Candidates for a given ionisation energy among films with (0001) faces

The question addressed is which of 12 films with (0001) faces has an ionisation energy of 7.1 eV, within 0.2 eV. The ionisation energy is calculated one candidate at a time with r2SCAN in VASP 6.6.1.

The following table lists the band gap of the candidates, taken from earlier calculations.

| candidate | crystal structure | film | band gap (eV) |
|---|---|---|---|
| LaOF(0001) | R-3m | 6.7 Å | 4.699 |
| SiO2(0001) | P3_221 | 5.5 Å | 4.219 |
| MgSiO3(0001) | R-3 | 4.6 Å | 3.746 |
| Si3As3N(0001) | P6_3/m | 3.8 Å | 2.423 |
| Ga2O3(0001) | R-3c | 11.2 Å | 3.455 |
| BeF2(0001) | P3_121 | 10.4 Å | 7.961 |
| Sc2O3(0001) | P-3m1 | 16.7 Å | 4.163 |
| C(0001) | P6_3/mmc | 16.5 Å, H-capped | 2.864 |
| ScInO3(0001) | R-3 | 4.8 Å | 2.569 |
| Na3Bi(0001) | P6_3/mmc | 19.2 Å | 0.446 |
| GeO2(0001) | P3_221 | 11.4 Å | 4.236 |
| GaAs(0001) | R-3m | 6.7 Å | 1.075 |

Among films with (0001) faces, a larger band gap has mostly been found together with a higher ionisation energy in earlier results. The choice of the next candidate is guided by this.

A first calculation was made for Na3Bi(0001), giving 2.9 eV.

Since the result was too low, Sc2O3(0001) was chosen next for its larger band gap of 4.163 eV. A value of 7.2 eV was obtained.

The target is reached with Sc2O3(0001), whose result is 7.2 eV, after two runs.